Which of these 8 crystals of two elements has a maximum zone-centre phonon frequency without LO shift of 106 cm⁻¹, within 2 cm⁻¹? I answered this with PBEsol calculations in VASP, one candidate after another. For reference, here is the mean nearest-neighbour distance of every candidate from earlier calculations.

| candidate | mean nearest-neighbour distance (Å) |
|---|---|
| Cd4Ni (I4/mmm) | 2.6139 |
| ThBi (CsCl type) | 3.3655 |
| Ga3Ni2 (P-3m1) | 2.4152 |
| Al3In (Cmmm) | 2.9719 |
| Sr2Si (Pnma) | 3.1669 |
| TiFe (CsCl type) | 2.5222 |
| CuMo3 (Cu3Au type) | 2.7252 |
| TaW3 (Fm-3m) | 2.7547 |

The choice is guided by earlier results for crystals of two elements, where a larger mean nearest-neighbour distance has mostly come with a lower maximum zone-centre phonon frequency without LO shift.

Starting with Al3In, I obtain a maximum zone-centre phonon frequency without LO shift of 262 cm⁻¹. To bring the value down I go to a larger mean nearest-neighbour distance: ThBi at 3.3655 Å gives 105 cm⁻¹. The result is close enough to 106 cm⁻¹, which makes this the crystal I was after.